We seek the biaxial strain in the (0001) plane at which AlGa2As3 (P3m1) has a band gap of 1.444 eV, within 0.030 eV. The answer comes from HSE06 calculations in VASP. The crystal structures had been relaxed with PBEsol before these calculations. The calculations can be done at 0, +0.8, +1.6 and +2.4 % only.

At +2.4 %, the first run yields 1.089 eV. The search started from an extreme setting. That run gave a value that was too low. All remaining settings therefore lie on one side. The next choice was +0.8 %, which gave 1.435 eV. The result lies within the tolerance. No further runs are needed.